### Search over shear strain between [001] and [110] for a set mean nearest-neighbour distance in LiAu (CsCl type)

Question: which shear strain between [001] and [110] brings the mean nearest-neighbour distance of LiAu (CsCl type) to 2.6324 Å, within 0.0020 Å? Method: PBEsol in VASP 6.6.1. Runs are available only at 0, +1.2, +2.4 and +3.6 %.

The search starts at 0 %. The result there is 2.6469 Å. The first run sat at the edge of the available settings. It came out too high. Settings on only one side are left to try. The run with +2.4 % gives 2.6170 Å.

A straight line through the last two runs reaches the target at about +1.2 %. The nearest available setting is +1.2 %. It gives 2.6319 Å. The result meets the target within the tolerance. No further runs are needed.

The complete set of runs is tabulated here in sequence.

```
strain (%)  mean nearest-neighbour distance (Å)
0                                        2.6469
2.4                                      2.6170
1.2                                      2.6319
```